# Finding among point defects in crystals that contain gallium a crystal with a given substitution energy

To find which of 11 point defects in crystals that contain gallium reaches a substitution energy of 0.66 eV within 0.10 eV, the candidates are calculated in turn with r2SCAN in VASP 6.6.1. The table below lists the change in volume per atom of each candidate, taken from earlier calculations.

```
candidate    crystal structure                      defect  change in volume (%)
Ga2InAu2              P6_3/mmc  Cd-doped, cell of 30 atoms                  −0.2
GaCd2AgTe4               I-42m  Sn-doped, cell of 32 atoms                   2.1
AlGaInAs3                   Pm  Pb-doped, cell of 24 atoms                   3.7
MnGaCo2                Heusler  Cr-doped, cell of 32 atoms                   0.0
GaHO2                   Pmn2_1  Ge-doped, cell of 32 atoms                   2.6
Al2GaSb3                  P3m1  Hg-doped, cell of 24 atoms                   1.0
Ga3AgAs2Se2              P-4m2  Al-doped, cell of 32 atoms                   0.0
GaIn3As4                  Amm2  Ge-doped, cell of 32 atoms                   0.1
Ga2InN3                 P6_3mc  Al-doped, cell of 36 atoms                  −0.5
ZnGa2S4                    I-4  Cd-doped, cell of 35 atoms                   1.8
Ga7Te10                    R32  Sb-doped, cell of 34 atoms                  −0.1
```

Earlier results for point defects in crystals that contain gallium show that those with a larger change in volume per atom mostly have a higher substitution energy. The next candidate is chosen with this in mind.

The first candidate is Sn-doped GaCd2AgTe4, with a calculated substitution energy of 1.17 eV.

The last result exceeds the target, so Hg-doped Al2GaSb3 is calculated next, with a smaller change in volume per atom of 1.0 %. It gives 1.18 eV.

Contrary to the rule of thumb, Hg-doped Al2GaSb3 lies further from the target than the previous candidate. This shows that the change in volume per atom is not the only factor, and the search goes on. Because the value is too high, the search turns to Ge-doped GaIn3As4, which has a smaller change in volume per atom (0.1 %). The calculation gives 1.44 eV.

The value for Ge-doped GaIn3As4 went in the wrong direction, despite what the change in volume per atom suggested. The change in volume per atom alone does not fix the result, so the search carries on. To bring the value down, the next candidate should have a smaller change in volume per atom. The choice is Al-doped Ga2InN3, at −0.5 %, which gives −1.87 eV.

To bring the value up, the next candidate should have a larger change in volume per atom. The choice is Cr-doped MnGaCo2, at 0.0 %, which gives 0.69 eV.

That meets the target of 0.66 eV within the tolerance, and the search stops after five runs.